### A target mean nearest-neighbour distance among crystals of space group C2/m

A mean nearest-neighbour distance of 2.10 Å, to within 0.04 Å, is wanted from among 13 crystals of space group C2/m. The mean nearest-neighbour distance is worked out in VASP with PBE, one crystal at a time. Below are the candidates and their already known mean atomic mass.

<table>
<tr><th>candidate</th><th>mean atomic mass (u)</th></tr>
<tr><td>Mg5Zn2O7</td><td>26</td></tr>
<tr><td>Lu4PClO4</td><td>83</td></tr>
<tr><td>CaLa5</td><td>122</td></tr>
<tr><td>Li2NbMn3O8</td><td>29</td></tr>
<tr><td>ZrTi3N4</td><td>36</td></tr>
<tr><td>Sn2Te2SeS</td><td>101</td></tr>
<tr><td>CsLiAu2S2</td><td>100</td></tr>
<tr><td>Al3Ag2</td><td>59</td></tr>
<tr><td>MnNi2Pt</td><td>92</td></tr>
<tr><td>AlInSi2O7</td><td>28</td></tr>
<tr><td>MnZnO2</td><td>38</td></tr>
<tr><td>RuOs</td><td>146</td></tr>
<tr><td>InCuTe2</td><td>108</td></tr>
</table>

For crystals of space group C2/m, earlier results link a higher mean atomic mass with a larger mean nearest-neighbour distance in most cases. That trend steers the choice of candidate.

The search starts with CaLa5, whose mean nearest-neighbour distance comes out at 3.70 Å. Since the value is too high, Mg5Zn2O7 is chosen for its lower mean atomic mass of 26 u. Its result is 2.12 Å. The crystal matches the target of 2.10 Å, so no further crystals need checking.